From 15 crystals of space group Pa-3, a crystal with a maximum zone-centre phonon frequency without LO shift of 246.9 cm⁻¹, within 20.0 cm⁻¹, was sought. Each candidate was calculated individually with PBEsol in Quantum ESPRESSO 7.5. The bulk modulus of each candidate, known from earlier calculations, is listed below.

| candidate | bulk modulus (GPa) |
|---|---|
| GeO2 | 257.7 |
| NiAs2 | 133.8 |
| SnO2 | 213.0 |
| PtAs2 | 157.2 |
| PtSb2 | 122.3 |
| CuS2 | 95.8 |
| RuSe2 | 161.7 |
| PdAs2 | 129.3 |
| OsSe2 | 180.6 |
| RuTe2 | 131.6 |
| FeS2 | 183.0 |
| AuSb2 | 87.0 |
| OsS2 | 219.9 |
| SiO2 | 331.4 |
| RuS2 | 198.2 |

For crystals of space group Pa-3, previous results indicated that a higher bulk modulus was mostly accompanied by a higher maximum zone-centre phonon frequency without LO shift. This trend was used to choose the next candidate. The search began with RuS2, which gave 439.3 cm⁻¹. The result was too high, so a crystal with a lower bulk modulus was chosen next: RuTe2, with a bulk modulus of 131.6 GPa. It gave 236.5 cm⁻¹. This matched the target of 246.9 cm⁻¹ within the tolerance, so this crystal was the one being looked for.